Crystals that contain niobium: selection by density

Which of 13 crystals that contain niobium has a density of 5.280 g/cm³, within 0.200 g/cm³? The density is calculated with SevenNet-l3i5 in SevenNet, one candidate at a time. Known values of the mean atomic mass for the candidates are as follows.

```
candidate       structure  mean atomic mass (u)
ScNbFe2Mo2           Imm2                  73.6
NbAlO4             P2_1/c                  30.6
TaNb5S4O4              Pm                  59.8
ScNbC2               R-3m                  40.5
YNbCoAu              Amm2                 109.4
NbWCN                  Cm                  75.7
ScNbPb2O6            Amm2                  64.8
NbMnGaCo            F-43m                  69.1
NbVC2                R-3m                  42.0
NbSiC2             P6_3mc                  36.3
NbO2                 C2/m                  41.6
Ti4NbN5              C2/m                  35.4
Li4Ta3NbGe4O20         Pm                  39.8
```

Earlier results for crystals that contain niobium show that those with a higher mean atomic mass mostly have a higher density. This guides the choice of candidates. Starting with NbSiC2, the result is 4.874 g/cm³. This is too low, so a crystal with a higher mean atomic mass is taken next: ScNbC2, whose mean atomic mass is 40.5 u. It gives 5.633 g/cm³. The value lies above the target. The next candidate has a lower mean atomic mass: Li4Ta3NbGe4O20, at 39.8 u, which gives 5.217 g/cm³. This lies within the tolerance of the target, and the crystal is the one looked for. The search ends after three runs.